## A target formation energy among crystals that contain aluminium

We search among 10 crystals that contain aluminium for one with a formation energy of -0.801 eV/atom within 0.100 eV/atom, computing one candidate at a time with HSE06 in VASP.

We take the mean nearest-neighbour distance of each candidate from earlier calculations and collect it in the table below.

| candidate | structure | mean nearest-neighbour distance (Å) |
|---|---|---|
| Al2O3 | R-3c | 1.85 |
| Al2Ag2TeSe3 | C2 | 2.49 |
| AlGaAg2S4 | P222_1 | 2.34 |
| AlGaIn2N4 | Cmmm | 2.08 |
| Sc3Al3WO12 | R3 | 1.90 |
| Al2InSi3C3N3 | P31m | 1.86 |
| Mg2Al3GaO8 | R-3m | 1.93 |
| La2AlInO6 | R-3 | 2.03 |
| ScAlN2 | P4/nmm | 2.00 |
| Al3GaAg4S8 | C2 | 2.34 |

Earlier results for crystals that contain aluminium show that those with a larger mean nearest-neighbour distance mostly have a higher formation energy. This guides the choice of the next candidate. Candidate one is Al2Ag2TeSe3, which yields -0.697 eV/atom. This is too high, so we take a crystal with a smaller mean nearest-neighbour distance next: AlGaAg2S4, whose mean nearest-neighbour distance is 2.34 Å. It gives -0.760 eV/atom. This crystal matches the target of -0.801 eV/atom, and the search stops after two runs.